Which of 15 crystals of space group P3m1 comes to a density of 2.8 g/cm³, give or take 0.1 g/cm³? To find out, MS2 calculations in GPAW 26.7.0 are run for one candidate at a time.

The following table lists the candidates with the mean atomic mass of each, taken as known.

```
candidate  mean atomic mass (u)
MgZnSe2                      62
BaAlGeH                      59
Al2GaAs3                     58
Al3AsP2                      36
Si5Ge                        36
AlGaSbP                      62
LaAlAsP                      68
Si5Pb                        58
Hg3Te2Se                    156
ZnCdHgSe3                   103
In3AsP2                      80
SrAlGeH                      47
CdHgS2                       94
InCuNF                       53
Al2InAsP2                    51
```

The choice is guided by earlier results for crystals of space group P3m1, in which the mean atomic mass and the density mostly rise together.

The crystal LaAlAsP comes first, and its density turns out to be 4.0 g/cm³. As the result is too high, the search moves to a lower mean atomic mass and takes Al3AsP2 (36 u), which comes out at 2.8 g/cm³. With this the result falls inside the tolerance, which identifies the crystal that was looked for.